**The Young's modulus of crystals of four elements and a search for a target value**

Which of 9 crystals of four elements has a Young's modulus of 292.1 GPa, within 10.0 GPa? Calculations in UPET with PET-OMat-S+D3(BJ) answer this, one candidate after another. The table below gives the volume per atom for each candidate. These values come from earlier calculations.

| candidate | structure | volume per atom (Å³) |
|---|---|---|
| Cd2GeSnP4 | P1 | 23.844 |
| B4Sb2AsP | I-42m | 15.005 |
| TiSi8SnC10 | R3m | 11.069 |
| ScAlIn2N4 | R3m | 11.213 |
| Ca6SbAsN2 | Fm-3m | 21.519 |
| Cd5HgTe3Se3 | Cm | 31.779 |
| Hf2AgIrSn2 | R3m | 21.430 |
| Sr2P2CCl2 | C2/m | 26.488 |
| GeSn2Se5S | Cm | 24.139 |

Earlier results for crystals of four elements help here. In them, volume per atom and Young's modulus mostly move in opposite directions. The choice of candidate follows from this.

1. First, Sr2P2CCl2 is calculated. Its Young's modulus is 21.4 GPa.
2. The value is too low. We therefore choose a crystal with a smaller volume per atom. That crystal is TiSi8SnC10, with 11.069 Å³. It gives 316.8 GPa.
3. Drawing a straight line through the two latest results gives a volume per atom of about 12.358 Å³. The nearest candidate left is ScAlIn2N4, with a volume per atom of 11.213 Å³. Its result is 288.9 GPa.

This crystal meets the target within the tolerance. No further candidates are needed.